# The minimum direct gap of Al5AsP4 (Imm2) as a function of the strain along [100] under uniaxial stress

The question is at which strain along [100] under uniaxial stress the minimum direct gap of Al5AsP4 (Imm2) reaches 1.196 eV, within 0.010 eV. Calculations with PBE+D3(BJ) in GPAW provide the answer. The underlying structures are those obtained from an earlier relaxation with PBEsol. Only the settings -3, -2, -1 and 0 % can be examined, as the runs are restricted to these values.

At 0 %, the initial run yields 1.413 eV. With the first run placed at one end of the range of settings and its result too high, the remaining candidates all lay on one side, and the following run, at −1 %, gave 1.360 eV. A further step in the same direction, to −2 %, yields 1.288 eV. A linear estimate based on the two most recent runs places the target near −3.3 %, so the next calculation is made at −3 %, the closest available setting. It yields 1.201 eV. That result falls within the tolerance, which brought the search to an end.

All runs mentioned in the preceding account are summarized below in their original order.

<table>
<tr><th>strain (%)</th><th>minimum direct gap (eV)</th></tr>
<tr><td>0</td><td>1.413</td></tr>
<tr><td>−1</td><td>1.360</td></tr>
<tr><td>−2</td><td>1.288</td></tr>
<tr><td>−3</td><td>1.201</td></tr>
</table>